## A screen of films with (11-20) faces for a chosen ionisation energy

Here the aim was an ionisation energy of 11.02 eV, within 0.10 eV, among 10 films with (11-20) faces. Each candidate was calculated in turn at the HSE06@PBE level in GPAW. The crystal structures used here had previously been relaxed with r2SCAN. The band gap of each candidate, known from earlier calculations, is listed in the following table.

<table>
<tr><th>candidate</th><th>crystal structure</th><th>film</th><th>band gap (eV)</th></tr>
<tr><td>CdSe(11-20)</td><td>wurtzite</td><td>8.6 Å</td><td>2.305</td></tr>
<tr><td>CsAsF6(11-20)</td><td>R-3</td><td>11.1 Å</td><td>8.176</td></tr>
<tr><td>Mg4Se3S(11-20)</td><td>P-6m2</td><td>11.1 Å</td><td>3.093</td></tr>
<tr><td>ZnCdHgTe3(11-20)</td><td>P3m1</td><td>4.5 Å</td><td>2.488</td></tr>
<tr><td>CdHClO(11-20)</td><td>P6_3mc</td><td>7.3 Å</td><td>4.608</td></tr>
<tr><td>MgBe2As2(11-20)</td><td>P-3m1</td><td>11.3 Å</td><td>1.384</td></tr>
<tr><td>ZnCdTe2(11-20)</td><td>P3m1</td><td>6.6 Å</td><td>2.667</td></tr>
<tr><td>MgCdS2(11-20)</td><td>R-3m</td><td>7.6 Å</td><td>1.854</td></tr>
<tr><td>MgCdSe2(11-20)</td><td>R3m</td><td>8.6 Å</td><td>2.808</td></tr>
<tr><td>CsLiS(11-20)</td><td>P6_3/mmc</td><td>8.5 Å</td><td>3.000</td></tr>
</table>

The choice of the next candidate was based on earlier results for films with (11-20) faces, in which a larger band gap mostly accompanies a higher ionisation energy.

With CdSe(11-20) as the first candidate, the ionisation energy is 6.39 eV. The result falls short of the target. Moving to a larger band gap, we calculated CsAsF6(11-20) (8.176 eV) and obtained 11.03 eV. No other candidates were needed, because this crystal meets the target of 11.02 eV within the tolerance.